# Strain along [11-20] under uniaxial stress as a means of fixing the volume per atom of VB2 (P6/mmm)

This experiment determines, with PBEsol in VASP 6.6.1, the strain along [11-20] under uniaxial stress at which VB2 (P6/mmm) has a volume per atom within 0.006 Å³ of 7.642 Å³. The protocol allows calculations at -0.75, 0, +0.75 and +1.5 % and at no intermediate or further settings.

The first run is made at +1.5 % and gives 7.750 Å³.

The current result is too high. It is known that stretching a crystal usually gives it more volume, so the search moves to +0.75 %, where the value is 7.713 Å³.

The last two runs, joined by a straight line, place the target at about -0.69 %. At -0.75 %, the nearest setting available, the result is 7.640 Å³.

This meets the target of 7.642 Å³ within the tolerance, and the search stops here.